This search looks for the pressure that brings the change in volume per atom of Al2Au (antifluorite) to -2.2 % within 0.2 %, using the unnamed plane-wave code with PBEsol. The settings available for a run are 2.5, 5, 7.5 and 10 GPa, and nothing in between.

To begin, we calculate at 5 GPa. The result is -3.9 %. Since the result falls short and a single run shows no direction, we check 7.5 GPa as well. There the value is -5.5 %.

A straight line through the last two runs reaches the target at about 2.3 GPa. The nearest available setting is 2.5 GPa, which gives -2.1 %. The result falls within the tolerance, which completes the search.